For MgZn2CdS4 (P3m1), the biaxial strain in the (0001) plane is sought at which the density equals 3.738 g/cm³ to within 0.007 g/cm³. The density is calculated with r2SCAN using the unnamed code. The accessible settings are limited to -1.5, -0.75, 0, +0.75 and +1.5 %, and the answer is therefore confined to these values.

A first calculation was made at 0 %. It gave 3.778 g/cm³.

Given that stretching a crystal usually lowers its density, a value that is too high indicates on which side the next setting should lie. Accordingly, +0.75 % was chosen and gave 3.743 g/cm³. This result falls within the accepted tolerance around the target of 3.738 g/cm³. No further setting was tested.